### Determination of the biaxial strain in the (001) plane that yields a prescribed strain normal to the plane in Cu5AgSb2 (Amm2)

The biaxial strain in the (001) plane at which the strain normal to the plane of Cu5AgSb2 (Amm2) reaches -3.46 %, within 0.40 %, is sought here by calculations with PBE in VASP 6.6.1. The settings considered here are restricted to -2, -1, +1 and +2 %.

The first run, at +1 %, yields -1.79 %. It is known that a crystal that is stretched in a plane usually gets thinner across it. With the current value too high, the calculation was therefore repeated at +2 %, which yielded -3.64 %. With this value, the target of -3.46 % is met within the tolerance, so the search was ended after two runs. Exactly -3.46 % is estimated, by interpolation between the runs, to lie at about +1.90 %.